Among 8 crystals that contain zinc, the one sought has a band gap of 1.003 eV, allowing 0.100 eV. Its band gap is obtained candidate by candidate with PBE in VASP. Below, the mean nearest-neighbour distance of each candidate is given as found in earlier calculations.

| candidate | structure | mean nearest-neighbour distance (Å) |
|---|---|---|
| MgZnSn2O6 | Pmc2_1 | 2.05 |
| Li2ZnGe2O6 | P2 | 1.81 |
| Ca2ZnO3 | Immm | 2.27 |
| Mg2Zn2Cd2SO5 | Cm | 2.06 |
| MgZn5Se3S3 | P3m1 | 2.41 |
| ZnSn2Se3 | I4/mmm | 2.65 |
| CaZn2Ga2 | P4/nmm | 2.67 |
| ZnSiAsP | R3m | 2.35 |

Among crystals that contain zinc, a larger mean nearest-neighbour distance has mostly gone with a smaller band gap in earlier results, and the search uses this to choose.

The first candidate is Mg2Zn2Cd2SO5, with a band gap of 0.195 eV. Since the result falls short of the target, Li2ZnGe2O6 follows, its mean nearest-neighbour distance being smaller at 1.81 Å. The result is 2.780 eV. From a linear estimate the target lies near a mean nearest-neighbour distance of 1.98 Å. Among the candidates left, MgZnSn2O6 at 2.05 Å is closest. It returns 1.481 eV. For a target of 1.003 eV, the results and the search rule narrow the mean nearest-neighbour distance to the range from 2.05 Å to 2.06 Å. No remaining candidate lies in that range. The nearest value found belongs to MgZnSn2O6: 1.481 eV.